For MgAl2SiO6 (P-3m1), we want to find the biaxial strain in the (0001) plane at which the band gap comes to 4.613 eV, within 0.100 eV. We answer this with calculations using G0W0@PBEsol in VASP. The crystal structures used here were relaxed beforehand with a different method, PBE+D3(BJ). It helps to know from the start that runs are possible only at -3, -1.5, 0, +1.5 and +3 % and at no setting in between.

Our first calculation is at 0 %, and the result is 4.046 eV. This is too low. From one run alone we cannot tell which way to move, so a second run is made at +1.5 %. It gives 3.540 eV. A linear estimate from the last two runs puts the target at about -1.7 %. The nearest setting we can use is -1.5 %, which gives 4.561 eV. That result lies within the tolerance, and we can stop here. The search took three runs.